Among 12 crystals that contain carbon, I looked for one with a mean nearest-neighbour distance of 2.108 Å, give or take 0.010 Å. Each candidate was calculated separately with r2SCAN in VASP.

Here are the candidates with their known mean atomic mass:

```
candidate   structure  mean atomic mass (u)
Nb3VC2N2          R3m                 47.71
ZrHf3C4         Pm-3m                 84.34
Ti5CN4           I4/m                 30.74
Ta4SnPbC4        P3m1                109.78
ZrAl5C6          C2/m                 24.85
Zr5Hf3C2N6         Pm                 68.73
Hf2Nb2CN3        P4mm                 74.60
SiCO4          I4_1md                 17.35
Si8Ge3C            Cm                 37.88
Nb3Al3C4         P3m1                 40.77
Ti5MoC6          C2/m                 33.95
TaWSi2C4         P3m1                 58.63
```

Earlier results for crystals that contain carbon show that a higher mean atomic mass mostly goes with a larger mean nearest-neighbour distance, so that's a useful guide for picking the next candidate.

Zr5Hf3C2N6 comes first, at 2.272 Å.

Since the result is above the target, I picked a crystal with a lower mean atomic mass, Nb3VC2N2 with 47.71 u, and got 2.170 Å.

Drawing a straight line through the previous two points, the target should be near a mean atomic mass of 34.93 u. The nearest remaining candidate is Ti5MoC6, at 33.95 u, which gives 2.158 Å.

Too high. Moving to a lower mean atomic mass, the next candidate is Ti5CN4 (30.74 u), which gives 2.108 Å.

It's within the tolerance, so this is the one. Total: four runs.